Effective hole mass across crystals of space group P-43m and choice of a crystal with the wanted value

The aim is to identify, among 9 crystals of space group P-43m, one with an effective hole mass of 0.347 mₑ (within 0.010 mₑ), calculating candidates one after another with PBE in ABINIT 10.8.3.

From earlier calculations, the minimum direct gap is already known for every candidate. These values are collected below.

```
candidate  minimum direct gap (eV)
Li3NbS4                       3.06
Si3SnC4                       1.82
SiC7                          2.93
Mg3ZnTe4                      1.80
Al4AsP3                       1.31
Al3GaP4                       1.68
GaB3P4                        0.40
GeC7                          2.55
GaIn3P4                       0.61
```

Among crystals of space group P-43m, a larger minimum direct gap has mostly gone with a larger effective hole mass in earlier results, and the choice of candidates follows this trend.

1. To begin, Al3GaP4 is taken, giving an effective hole mass of 0.314 mₑ.
2. Below target. Next is Mg3ZnTe4, chosen for its larger minimum direct gap (1.80 eV), with the result 0.351 mₑ.

Because this result lies within the tolerance, this crystal is the one sought, identified after two runs.